## Screening crystals that contain mercury for a chosen maximum zone-centre phonon frequency without LO shift

I looked for a crystal among 9 crystals that contain mercury whose maximum zone-centre phonon frequency without LO shift is 324.39 cm⁻¹ to within 7.00 cm⁻¹, computing one at a time with PET-OMAD-S in UPET 0.3.1. Earlier calculations give the volume per atom of each candidate:

```
candidate      structure  volume per atom (Å³)
ZnHgS2                Cm                22.061
BaHg           CsCl type                34.349
ZnHg6Te6Se           R3m                32.868
ZnHgSe2            P-4m2                25.370
La2Hg3Pt3           Amm2                22.069
Au2HgSnSe3S           Cm                25.536
Zn2CdHg3Se3S3       P31m                24.670
BaHgAs          P6_3/mmc                29.480
BaHg2AsP            P4mm                29.429
```

Earlier results for crystals that contain mercury show that a larger volume per atom mostly goes with a lower maximum zone-centre phonon frequency without LO shift, which guides the choice here.

Starting with BaHg: 72.65 cm⁻¹. As the value fell short of the target, ZnHgS2, whose volume per atom is smaller at 22.061 Å³, was calculated next and gave 325.87 cm⁻¹. So the answer is ZnHgS2, with 325.87 cm⁻¹ for a target of 324.39 cm⁻¹, found in two runs.